This entry searches 12 crystals that contain indium for a band gap of 1.953 eV, allowing a deviation of 0.080 eV. Each candidate is calculated separately with PBEsol in Quantum ESPRESSO. The table below gives, for each candidate, the mean nearest-neighbour distance obtained in earlier calculations.

| candidate | mean nearest-neighbour distance (Å) |
|---|---|
| LiInS2 (P3m1) | 2.401 |
| GaInCdSe4 (I-4) | 2.481 |
| InNiAu2 (Pmmm) | 2.828 |
| In4AsP2N (R3m) | 2.411 |
| LaScInN3 (Imm2) | 2.224 |
| RbKInCuCl6 (F-43m) | 2.672 |
| Ga4InN5 (I-4m2) | 1.974 |
| InHgO (P4/mmm) | 2.416 |
| V2InTlO6 (R3) | 1.771 |
| AlGaInAs3 (Imm2) | 2.491 |
| In2SiGeO7 (Cm) | 1.762 |
| AlIn5As2P4 (P3m1) | 2.514 |

For crystals that contain indium, previous results indicate that the band gap is mostly smaller where the mean nearest-neighbour distance is larger. The choice of the next candidate is based on this trend. The first calculation concerns AlGaInAs3, and the result is 0.434 eV. A smaller mean nearest-neighbour distance is called for, as the last value was too low. For V2InTlO6, with a mean nearest-neighbour distance of 1.771 Å, the calculation gives 1.982 eV. Since this result is within the tolerance, the crystal in question is the one looked for.